The question was which of these 10 crystals that contain rubidium reaches a band gap of 1.8 eV, give or take 0.2 eV. I worked through them one by one with WC in FLEUR MaX-R8.1. All structures had been relaxed with PBE first, and I used them as they were. The mean atomic mass is already known for every candidate, and I list it below.

| candidate | mean atomic mass (u) |
|---|---|
| Rb2SeBr6 (Fm-3m) | 81.0 |
| Rb2InAuBr6 (Fm-3m) | 96.2 |
| Rb2PtS2 (Immm) | 86.0 |
| Cs2Rb2PBr (R-3m) | 91.3 |
| RbKH2 (P4/mmm) | 31.6 |
| RbPb2PBr2 (P-6m2) | 115.1 |
| RbF (zinc blende) | 52.2 |
| Rb2BrCl (P4/mmm) | 71.6 |
| RbGeIBr2 (P4/mmm) | 89.0 |
| Rb2PtBr6 (Fm-3m) | 93.9 |

Among crystals that contain rubidium, a higher mean atomic mass has mostly gone with a smaller band gap in earlier results. I let that steer which candidate to try.

The first crystal I calculated was Rb2InAuBr6, which gave 0.0 eV. That was too low. I tried Rb2SeBr6 next, with a mean atomic mass of 81.0 u, which is lower, and found 1.7 eV. So this is the crystal I was looking for, and I stopped after two runs.